The question is which of 9 crystals of four elements has a formation energy of -1.923 eV/atom, within 0.100 eV/atom. I calculate the formation energy for one candidate at a time with MACE-MPA-0 in MACE 0.3.16. The table lists the known mean atomic mass of each candidate.

| candidate | mean atomic mass (u) |
|---|---|
| HfNbSi2O8 (I-4m2) | 38.0 |
| AgPtRhBi (F-43m) | 153.7 |
| Lu2CoPtC2 (Pmmm) | 104.7 |
| ZrTiGe2O6 (P4/mmm) | 38.0 |
| BaHfGa2O6 (P4/mmm) | 55.1 |
| Li2BeSiO4 (Pc) | 14.4 |
| Zr3Al2MoN2 (P3m1) | 56.5 |
| Ni4CuAuSn2 (R-3m) | 91.6 |
| CaSn2PbO6 (Amm2) | 58.1 |

Among crystals of four elements, a higher mean atomic mass has mostly gone with a higher formation energy in earlier results. I let this guide my choice.

I start with AgPtRhBi. Its formation energy comes out as 0.030 eV/atom. Since the result exceeds the target, I choose Lu2CoPtC2, with a lower mean atomic mass of 104.7 u. It yields -0.470 eV/atom. The value is above the target. I move to BaHfGa2O6, whose mean atomic mass is lower (55.1 u), and obtain -2.317 eV/atom. I estimate with a straight line through the last two results that the target lies at a mean atomic mass of about 65.7 u. The nearest remaining candidate, CaSn2PbO6 (58.1 u), gives -1.928 eV/atom. With this crystal the target is met, and I end the search after four runs.